## Worked exercise: searching crystals that contain zinc for a given minimum direct gap

Calculations with LAK in VASP, one candidate at a time, are used to find which of 9 crystals that contain zinc has a minimum direct gap of 1.9 eV, within 0.1 eV. A relaxation with PBE preceded these calculations and provided the crystal structures. The mean atomic mass is already known for every candidate, as listed below.

```
candidate  structure  mean atomic mass (u)
Zn2P2O7         C2/m                 27.70
MgZnO2        Pmn2_1                 30.42
Zn2As2O7        C2/m                 35.69
ZnO           P6_3mc                 40.69
ZnSe          P6_3mc                 72.18
MgZnO2            Pm                 30.42
Zn2CdO3           C2                 48.53
ZnCd5Se5S         Pm                 87.86
ZnS           P6_3mc                 48.72
```

Since earlier results for crystals that contain zinc show the minimum direct gap mostly falling as the mean atomic mass rises, we choose candidates with this in mind.

We start with Zn2CdO3. The calculation gives 0.7 eV. We are below the target, so we move to Zn2P2O7, with a lower mean atomic mass of 27.70 u. Its result is 4.9 eV. From a straight line through the last two results we estimate a mean atomic mass of 42.58 u. The nearest candidate left is ZnO, with 40.69 u, giving 1.3 eV. The linear estimate from the last two results is a mean atomic mass of about 38.52 u. We take Zn2As2O7, whose mean atomic mass of 35.69 u is nearest, and obtain 2.9 eV. At this point the search stops without a match. From the results so far and the rule that guided the search, the crystal we want should have a mean atomic mass between 35.69 u and 40.69 u, yet none of the untried candidates falls in that range. The closest result came from ZnO, with 1.3 eV.